The aim is to find which of 14 crystals of four elements has a volume per atom of 11.3 Å³, within 0.7 Å³. The volume per atom is calculated with SevenNet-l3i5 in SevenNet 0.13.0, one candidate at a time. The table lists each candidate together with its mean atomic mass, which is already known.

```
candidate            mean atomic mass (u)
In2Ni6BiSb (Pmm2)                      91
Ba3TaRu2O9 (P4/mmm)                    63
NaNb2CuO6 (R3)                         37
CdHg2Te2Se (I-4m2)                    141
LuYZrTa (Pmm2)                        134
TiCoAuMo (P4mm)                       100
NiIr5Si3Ge3 (Imm2)                    110
Cu4AgAu3Sn4 (Amm2)                    119
Al3InSb2As2 (Pmm2)                     74
Sr2NbSnO6 (P4/mmm)                     48
Ba2Sc2As2C (P-6m2)                     75
Co2ReWP2 (Pmn2_1)                      92
BaCaZr2O6 (Pmm2)                       46
AlInCuO4 (R3m)                         38
```

For crystals of four elements, earlier results show a general trend: where the mean atomic mass is higher, the volume per atom is mostly larger. This trend guides the choice.

The first candidate is Ba3TaRu2O9, whose volume per atom comes out as 13.7 Å³.

The value exceeds the target. The next choice is Sr2NbSnO6, which has a lower mean atomic mass of 48 u, and the calculation gives 13.9 Å³.

Contrary to the rule of thumb, Sr2NbSnO6 gives a value further from the target. This shows that the mean atomic mass does not decide the outcome alone, and the search goes on. Because the last result is too high, the search moves to a crystal with a lower mean atomic mass, namely NaNb2CuO6 (37 u). The result is 12.0 Å³.

This crystal meets the target of 11.3 Å³ within the tolerance, and the search ends after three runs.